Tuning the volume per atom of ZrHf2VO8 (Cmmm) by varying the biaxial strain in the (001) plane

The question is at which biaxial strain in the (001) plane the volume per atom of ZrHf2VO8 (Cmmm) reaches 11.62 Å³, within 0.03 Å³. I answered it with PBEsol calculations in VASP. The set of possible settings is fixed: -3.6, -2.4, -1.2 and 0 %.

The first run is at 0 % and gives 11.77 Å³. So far the value is too high. The next setting follows from the fact that stretching a crystal usually gives it more volume, which points to -2.4 %. Its result is 11.43 Å³.

The straight line through the two most recent points crosses the target at about -1.1 %. Running at -1.2 %, the nearest option, gives 11.60 Å³. At -1.2 % the result is 11.60 Å³, so the target is met after three runs.